From a set of 14 crystals that contain aluminium, a crystal with a band gap of 5.95 eV is sought, with a tolerance of 0.20 eV. The band gap is computed for one candidate at a time using HSE06@PBE in GPAW. Prior to these calculations, all structures were relaxed with PBE.

The mean atomic mass is already known for each candidate and is listed in the following table.

\begin{tabular}{lr}
\hline
candidate & mean atomic mass (u) \\
\hline
AlIn5N6 (R3) & 57.1 \\
RbAlH4 (I-4m2) & 19.4 \\
Mg2Al3GaO8 (C2/m) & 23.4 \\
AlGa4Sb3AsP (P1) & 77.7 \\
Al2Ga2InSb5 (Imm2) & 91.7 \\
Al2Ga3Sb2As2P (Cm) & 68.7 \\
LuAlO3 (I4/mcm) & 50.0 \\
Al5GaP6 (P31m) & 32.5 \\
Al5InN6 (C2/m) & 27.8 \\
LaAlO3 (R-3c) & 42.8 \\
AlGaIn2S6 (P-6m2) & 51.9 \\
LaAl2BiO6 (P4/nbm) & 49.8 \\
Al6Sb3As2P (Cm) & 59.0 \\
AlInS3 (R-3) & 47.6 \\
\hline
\end{tabular}

For crystals that contain aluminium, previous results indicate that the band gap is mostly smaller where the mean atomic mass is higher. The next candidate is chosen on this basis.

1. The first calculation is carried out for Al2Ga2InSb5 and yields a band gap of 0.74 eV.
2. As the result is too low, a candidate with a lower mean atomic mass is taken next. For LaAlO3 (42.8 u), the calculation gives 6.00 eV.

With this result the search is complete after two runs. The crystal matches 5.95 eV within the tolerance.